This section asks one question. What biaxial strain in the (10-10) plane gives SiGe (R-3m) a density of 3.786 g/cm³, within 0.008 g/cm³? Runs with PBE in GPAW settle it. Only the settings 0, +1, +2 and +3 % are available for runs.

First, a run at +3 %. It gives 3.616 g/cm³. A value that is too low calls for a change of setting. Since stretching a crystal usually lowers its density, the change went toward +1 %. This gave 3.727 g/cm³. The last two runs define a straight line. It meets the target near -0.1 %. The nearest setting we can use is 0 %, which gives 3.785 g/cm³. The result lies within the tolerance. No further runs are needed.